Search among crystals that contain zinc for a target band gap

We look for a crystal among 9 crystals that contain zinc with a band gap of 2.17 eV, to within 0.07 eV. Each run covers one candidate, with PBE+D3(BJ) in GPAW 26.7.0. The crystal structures were relaxed beforehand with PBEsol. The candidates and their known mean atomic masses are listed below.

```
candidate   structure  mean atomic mass (u)
MgZnO2           Pmmm                    30
MgZnCd2Se4       Amm2                    79
Zn2CdP2         P-42m                    61
Zn3CdTe3Se       P3m1                    96
SrZn2SbP         P3m1                    74
Zn2HgSn         F-43m                   113
Mg2Zn3CdO6       Pmmm                    38
Na2ZnSnO4        C2/m                    37
Zn2HgTe3         P3m1                   119
```

Earlier results show that for crystals that contain zinc the mean atomic mass and the band gap mostly move in opposite directions: a higher mean atomic mass, a smaller band gap. The choice follows this rule.

1. The first calculation, for Zn3CdTe3Se, gives 0.31 eV.
2. Below target. The next candidate, MgZnO2, has a lower mean atomic mass of 30 u and gives 2.14 eV.

This is the crystal that was looked for, and the search ends.